The aim is to find, among 15 crystals with the half-Heusler structure, one with a shear modulus of 82.14 GPa to within 4.00 GPa. Candidates are calculated one after another using PBEsol in GPAW.

Known from earlier calculations, the mean nearest-neighbour distance of the candidates is as follows.

```
candidate  mean nearest-neighbour distance (Å)
MgAgBi                                    2.87
NbCoPb                                    2.59
InNiSn                                    2.65
VFeP                                      2.29
AlCuRu                                    2.43
HfPdGe                                    2.63
KAlSi                                     2.88
TiRuTe                                    2.62
TiFeTe                                    2.52
VCoSi                                     2.33
ZrPtSn                                    2.74
TiPdSi                                    2.52
NbFeSb                                    2.55
ZrNiSn                                    2.63
TiCoAs                                    2.40
```

Guided by earlier results for crystals with the half-Heusler structure, in which a larger mean nearest-neighbour distance mostly came with a lower shear modulus, the search picks its candidates accordingly.

Calculation begins with HfPdGe, which gives 59.94 GPa. A smaller mean nearest-neighbour distance is needed after this low result, and TiFeTe, at 2.52 Å, is calculated next, giving 82.21 GPa. The target is met by TiFeTe, which gives 82.21 GPa. In total, two runs were needed.